Goal: a longitudinal speed of sound of 3.51 km/s, within 0.10 km/s, among 10 crystals of space group I-4. One candidate per run, calculated with PET-MAD-S 1.6 in UPET 0.3.1.

The mean atomic mass is available for all candidates beforehand:

| candidate | mean atomic mass (u) |
|---|---|
| ZnCdPb2As4 | 111 |
| HfTiV4H8 | 31 |
| AlGa4Bi5 | 135 |
| AlPO4 | 20 |
| Ge5SnN8 | 42 |
| Zn2GeSnAs4 | 78 |
| GaCu2BS4 | 42 |
| Si4Ge5Sn | 59 |
| LiAl2AgTe4 | 85 |
| AlInAg2Te4 | 108 |

Earlier results for crystals of space group I-4 indicate that those with a higher mean atomic mass mostly have a lower longitudinal speed of sound, and the search uses this.

The search starts with HfTiV4H8, whose longitudinal speed of sound comes out as 5.69 km/s.

This is too high, so the next candidate has a higher mean atomic mass: Zn2GeSnAs4, with 78 u. It gives 4.49 km/s.

A straight line through the last two results puts the target at a mean atomic mass of about 116 u. Of the remaining candidates, ZnCdPb2As4 comes nearest (111 u) and gives 3.57 km/s.

The crystal therefore meets the target 3.51 km/s, which completes the search.